We look for the pressure that gives CdSe (zinc blende) a volume per atom of 27.57 Å³, within 0.10 Å³, using r2SCAN calculations in GPAW 26.7.0. The available runs cover 0, 1.5, 3 and 4.5 GPa and nothing in between.

We start at 3 GPa and obtain 27.31 Å³. So far the result is too low, and pressure lowers the volume per atom. That points the search toward 1.5 GPa, where the value becomes 27.97 Å³. None of the settings works. The target of 27.57 Å³ lies between the values from 1.5 GPa and 3 GPa, adjacent settings that both fall outside the tolerance. Of these, 3 GPa is closer, with 27.31 Å³. Interpolating linearly, the target corresponds to about 2.4 GPa.